The question now is which of 10 crystals of space group F-43m has a density of 6.647 g/cm³, to within 0.200 g/cm³. I calculate the density with PBE in GPAW, one candidate at a time. For every candidate the mean atomic mass is known in advance, as the following table shows.

```
candidate   mean atomic mass (u)
GeCO4                         25
GaNiCuPd                      75
KLaMgTeO6                     43
SrNbCrPbO6                    54
BaNbCrPbO6                    59
LaMgTlMoO6                    56
MnCoNiSi                      50
KClO4                         23
CaNbCrPbO6                    49
HfSi4GeN8                     34
```

Earlier results tell me that, for crystals of space group F-43m, the density mostly follows the mean atomic mass. This guides which candidate I try next.

The first candidate is GeCO4. It gives 2.659 g/cm³.

The value falls short, so I look for a higher mean atomic mass and pick SrNbCrPbO6, at 54 u. Its result is 7.059 g/cm³.

Drawing a straight line through the two latest points, I expect the target at a mean atomic mass of about 51 u. I take MnCoNiSi, at 50 u, the nearest one left, and obtain 7.281 g/cm³.

The result for MnCoNiSi moved away from the target, against the rule of thumb, so the mean atomic mass is not all that matters. I carry on with the search. Since the value lies above the target, I choose a crystal with a lower mean atomic mass. This is KLaMgTeO6 (43 u), which gives 5.577 g/cm³.

A straight line through the last two results puts the target at a mean atomic mass of about 47 u. Of the crystals left, CaNbCrPbO6 comes nearest, at 49 u, and it gives 6.556 g/cm³.

The result lies within the tolerance of the target, which makes this the crystal I wanted.